### Ga2AgAsSe2 (I-4m2): share of Se replaced by S required for a given lattice parameter a

Task: find the share of Se replaced by S that brings the lattice parameter a of Ga2AgAsSe2 (I-4m2) to 5.6506 Å (tolerance 0.0090 Å). Method: WC, program: SIESTA. The calculations are restricted to the settings 0, 25, 50, 75 and 100 %.

First run: 100 %, result 5.5069 Å. The first run, made at the end of the available range, gave too low a value. This leaves the settings on one side only. Of these, 75 % is next, and it yields 5.5481 Å. Not yet far enough. Continuing to 25 % yields 5.6325 Å. The step was in the right direction but too small. At 0 %, further along, the value is 5.6756 Å. Between 0 % and 25 % there is no further setting, and the target 5.6506 Å falls between their results. Neither is within the tolerance. The best available setting is 25 %, which gives 5.6325 Å. Interpolating linearly gives an estimate of about 15 %.